### Finding the biaxial strain in the (0001) plane that gives WS2 (P6_3/mmc) the minimum direct gap we want

Which biaxial strain in the (0001) plane gives WS2 (P6_3/mmc) a minimum direct gap of 1.69 eV, to within 0.02 eV? We find out by calculating with PBE in CP2K 2026.2. We don't relax the structures in these runs. That step uses PBE+D3(BJ), a different method, and happens first. Here the calculations cover 0, +1.2, +2.4 and +3.6 % and no other settings.

We begin with +3.6 %, which gives 1.42 eV.

Starting at an end of the range, we get a value that is too low. That leaves one direction to search in. +1.2 % comes next and gives 1.69 eV.

This one lands close enough to 1.69 eV, inside the tolerance, and the search ends.